At which biaxial strain in the (001) plane does the mean nearest-neighbour distance of CeNiSi2 (Cmcm) reach 2.450 Å, within 0.003 Å? Calculations with PBE in GPAW answer this. The data set covers -3, -2, -1 and 0 % and no other settings.

At 0 %, the first run gives 2.503 Å.

So far the result is too high. We know that stretching a crystal usually moves its atoms apart. This points to -1 %, which gives 2.491 Å.

The direction is right, but the step was too small. A run at -3 % gives 2.451 Å.

This meets the target of 2.450 Å. The setting is -3 %, with 2.451 Å. The search took three runs.

Each run described above appears in the table below, in order.

<table>
<tr><th>strain (%)</th><th>mean nearest-neighbour distance (Å)</th></tr>
<tr><td>0</td><td>2.503</td></tr>
<tr><td>-1</td><td>2.491</td></tr>
<tr><td>-3</td><td>2.451</td></tr>
</table>